## Searching crystals of space group P-4m2 for a target formation energy

We look for a crystal among 12 crystals of space group P-4m2 with a formation energy of -0.8565 eV/atom. A result within 0.0300 eV/atom counts. Each candidate is calculated on its own with SCAN+rVV10 in VASP. For each candidate, the mean atomic mass is known in advance. The values are listed here.

| candidate | mean atomic mass (u) |
|---|---|
| In2BiAs | 128.39 |
| MgZn3Se4 | 67.04 |
| Al3CuP2Te2 | 57.70 |
| KIn3Sb2Te2 | 110.28 |
| Be2SeS | 32.26 |
| Al3CuP2S2 | 33.82 |
| In2BiSb | 140.09 |
| Zn3HgSe4 | 89.08 |
| Al3AsP2 | 36.30 |
| Al3CuP2Se2 | 45.55 |
| In2BiP | 117.40 |
| In3AsP2 | 80.22 |

The choice was guided by earlier results for crystals of space group P-4m2. In that group, those with a higher mean atomic mass mostly have a higher formation energy.

The search begins with In3AsP2. Its formation energy is -0.3042 eV/atom.

The value is too high, so the next crystal needs a lower mean atomic mass. We try Be2SeS (32.26 u) and get -1.1075 eV/atom.

Fitting a straight line to the last two results, we expect the target at a mean atomic mass of about 47.25 u. The best match left is Al3CuP2Se2, with 45.55 u. This gives -0.7207 eV/atom.

From the last two results, a straight line suggests a mean atomic mass near 40.88 u. We take Al3AsP2, whose mean atomic mass is 36.30 u. The result is -0.6815 eV/atom.

The result for Al3AsP2 moved away from the target. This goes against the rule of thumb. So mean atomic mass is not all that counts. We continue the search. Since the result is too high, we look for a lower mean atomic mass. Al3CuP2S2 has 33.82 u. Its result is -0.8622 eV/atom.

This is within the tolerance. So this crystal is the one, found after five runs.